Goal: a minimum direct gap of 0.6 eV ± 0.1 eV among 9 crystals of three elements. Candidates are calculated one by one (HSE03, VASP). The geometries come from an earlier relaxation with rev-vdW-DF2. Each candidate's mean atomic mass is known beforehand and given below.

```json
[
  {"candidate": "Sn2AsBr (Pmn2_1)", "mean atomic mass (u)": 98},
  {"candidate": "Sc2Ge2Te5 (P-3m1)", "mean atomic mass (u)": 97},
  {"candidate": "Ge3SnO4 (Pm)", "mean atomic mass (u)": 50},
  {"candidate": "ZnPTe3 (R-3)", "mean atomic mass (u)": 96},
  {"candidate": "HgSnS2 (P-6m2)", "mean atomic mass (u)": 96},
  {"candidate": "GeSnO2 (P4/nmm)", "mean atomic mass (u)": 56},
  {"candidate": "Sc2Ge2S5 (P-3m1)", "mean atomic mass (u)": 44},
  {"candidate": "GaInTe2 (P3m1)", "mean atomic mass (u)": 110},
  {"candidate": "In2PCl (P-6m2)", "mean atomic mass (u)": 74}
]
```

For crystals of three elements, earlier results link a higher mean atomic mass mostly to a smaller minimum direct gap. The next candidate is picked accordingly. The first run, for GeSnO2, gives 2.5 eV. Above the target, so a higher mean atomic mass is needed: GaInTe2, at 110 u, gives 0.6 eV. So this crystal is the one sought.